We look for the biaxial strain in the (0001) plane that brings the mean nearest-neighbour distance of CaPb2I6 (P3m1) to 3.2006 Å. A deviation of 0.0008 Å is allowed. The method is PBE+D3(BJ), in GPAW. Runs are possible only at -0.75, 0, +0.75 and +1.5 %.

Start at +0.75 %. The result is 3.2061 Å.
The result is too high. Recall that stretching a crystal usually moves its atoms apart. We therefore try -0.75 % and get 3.1955 Å.
Draw a straight line through the last two results. It meets the target near -0.03 %. So the next run is at 0 %, which gives 3.2008 Å.
This meets the target 3.2006 Å. No further runs are needed.

For reference, the table below shows each run in turn.

```
strain (%)  mean nearest-neighbour distance (Å)
0.75                                     3.2061
-0.75                                    3.1955
0                                        3.2008
```